Search over biaxial strain in the (001) plane for a target mean nearest-neighbour distance in BaSrTi2O6 (Fm-3m)

To find the biaxial strain in the (001) plane at which the mean nearest-neighbour distance of BaSrTi2O6 (Fm-3m) comes to 2.1344 Å within 0.0008 Å, we ran r2SCAN calculations in GPAW. Only the settings -0.75, 0, +0.75 and +1.5 % were available for the runs.

The search began at 0 %. The result was 2.1451 Å. Because stretching a crystal usually moves its atoms apart and the last result was too high, the next setting followed directly: -0.75 %. Its run gave 2.1340 Å. That result met the target of 2.1344 Å, and no further runs were made. Interpolating between the runs put the exact value of 2.1344 Å at about -0.723 %.